## Control of electron affinity in NaNO2 (Imm2) by thickness of a film with (100) faces

In this example, runs with PBE+D2 in Quantum ESPRESSO are made at different settings of thickness of a film with (100) faces until the electron affinity of NaNO2 (Imm2) lies within 0.01 eV of 2.88 eV. The structures used here come from an earlier relaxation with PBEsol. Only the settings 3.5, 5.3, 7.1 and 8.9 Å can be computed.

At 8.9 Å, the starting point, the result is 3.11 eV. An extreme setting was used first, and the value it produced is above the target. Because no setting lies further out, the search proceeds inward to 5.3 Å, which gives 2.98 eV.

Since the last step did not go far enough, the search proceeds to 3.5 Å, where the result is 2.88 eV. The target is reached within the tolerance after three runs, and the search ends here.

The table that follows summarizes every run above, ordered as performed.

| thickness (Å) | electron affinity (eV) |
|---|---|
| 8.9 | 3.11 |
| 5.3 | 2.98 |
| 3.5 | 2.88 |